# The strain along [1-100] under uniaxial stress at which GaInSeS (P-6m2) attains a prescribed volume per atom

At which strain along [1-100] under uniaxial stress does GaInSeS (P-6m2) reach a volume per atom of 25.57 Å³, within 0.02 Å³? This is answered with PBE+D3 calculations in GPAW. Only the settings -3, -2, -1 and 0 % are available for calculation.

Starting at 0 %, the result is 25.81 Å³.

The search has so far given a value that is too high. We used the fact that stretching a crystal usually gives it more volume to choose the next setting. That setting is -1 %. The result is 25.69 Å³.

The last two runs, joined by a straight line, point to about -2.0 %. The closest available setting, -2 %, gives 25.57 Å³.

This result matches the target of 25.57 Å³ within the tolerance. The search ends here, after three runs.